# Matching a target maximum zone-centre phonon frequency without LO shift within crystals that contain potassium

To find a maximum zone-centre phonon frequency without LO shift of 201 cm⁻¹ within 20 cm⁻¹ among 9 crystals that contain potassium, candidates are calculated one at a time with PBEsol in Quantum ESPRESSO 7.5.

Each candidate's mean atomic mass, already known, is listed in the table.

| candidate | mean atomic mass (u) |
|---|---|
| KYMgN2 (P-4m2) | 36 |
| K2MgI4 (I4/mmm) | 87 |
| K2PtCl4 (P4/mmm) | 59 |
| KNaTe (P4/nmm) | 63 |
| KBiO3 (cubic perovskite) | 59 |
| K3NaS2O8 (P-3m1) | 24 |
| K2NiF6 (Fm-3m) | 28 |
| KZnF3 (cubic perovskite) | 32 |
| CsKNiF6 (F-43m) | 38 |

For crystals that contain potassium, earlier results indicate that the maximum zone-centre phonon frequency without LO shift is mostly lower where the mean atomic mass is higher. This guides the choice.

1. For the first candidate, KZnF3, the maximum zone-centre phonon frequency without LO shift is 423 cm⁻¹.
2. The value exceeds the target, so CsKNiF6, with a higher mean atomic mass of 38 u, comes next and gives 632 cm⁻¹.
3. CsKNiF6 moved away from the target despite the rule of thumb, showing that the mean atomic mass does not decide alone. The search continues. Since the result is too high, we turn to a higher mean atomic mass and take KNaTe (63 u). It gives 189 cm⁻¹.

This crystal matches the target of 201 cm⁻¹ within tolerance and is the one sought, found after three runs.